### Selecting a crystal with a target Debye temperature from crystals of the Cu3Au type

To identify a crystal with a Debye temperature of 292 K (tolerance 5 K) among 10 crystals of the Cu3Au type, SevenNet-l3i5 calculations were run in SevenNet for one candidate at a time.

Previously calculated values of the mean nearest-neighbour distance for the candidates are summarised below.

| candidate | mean nearest-neighbour distance (Å) |
|---|---|
| Co3Pt | 2.5832 |
| AuPd3 | 2.8319 |
| Cu3Pt | 2.6331 |
| ZrPt3 | 2.8673 |
| NbIr3 | 2.7800 |
| ZrCo3 | 2.6542 |
| TaCo3 | 2.5747 |
| Ni3Sn | 2.6343 |
| CaPb3 | 3.5200 |
| MnPt3 | 2.7818 |

Among crystals of the Cu3Au type, earlier results showed that the Debye temperature was mostly lower where the mean nearest-neighbour distance was larger, and candidates were chosen accordingly.

A first calculation for ZrPt3 yielded a Debye temperature of 260 K. The next candidate, NbIr3, was chosen for its smaller mean nearest-neighbour distance of 2.7800 Å, because the previous value was too low. It gave 328 K. A linear estimate from the two most recent results put the target near a mean nearest-neighbour distance of 2.8262 Å. The closest remaining candidate was AuPd3, with 2.8319 Å, which yielded 247 K. The result was too low, so a crystal with a smaller mean nearest-neighbour distance was chosen next: MnPt3, with a mean nearest-neighbour distance of 2.7818 Å. It gave 295 K. This crystal met the requirement, and the search ended after four runs.